The aim is a volume per atom of 32.37 Å³ for Mn2ZnCdTe4 (R3m), within 0.01 Å³. The strain along [11-20] under uniaxial stress required is searched for with SevenNet-l3i5 in SevenNet. No settings other than -0.8, 0, +0.8 and +1.6 % were considered in the runs.

A first run at 0 % gives 32.46 Å³.
It is known that stretching a crystal usually gives it more volume. As the current value is too high, -0.8 % is run next and gives 32.37 Å³.
With this, the tolerance is satisfied. In total, two runs were made.